For SrInAs (P3m1), the share of Sr replaced by Na is sought at which the maximum gap near the Fermi level equals 0.33 eV to within 0.01 eV. Each run uses LDA in VASP 6.6.1. Structural relaxation was done separately, with PBEsol, before these calculations. The available settings are limited to 0, 11.11, 16.67 and 25 %.

A first calculation at 0 % gives 0.39 eV. With the extreme setting already giving too high a value, only settings in one direction are left to test. Next is 11.11 %, with a result of 0.34 eV. The target value 0.33 eV is reached within the tolerance, which ends the search.